Biaxial strain in its plane as a route to a target band gap in V2O5 (single layer)

The question here is the biaxial strain in its plane at which V2O5 (single layer) attains a band gap of 1.653 eV, within 0.004 eV, and it is answered by calculations with revPBE in SIESTA. Runs could be performed at -0.75, 0, +0.75 and +1.5 % and at no other settings.

A first calculation at 0 % gives 1.634 eV. Since the value is too low and a single run gives no direction, a second one follows at -0.75 %, yielding 1.655 eV. That result is within the tolerance, and no further runs were needed.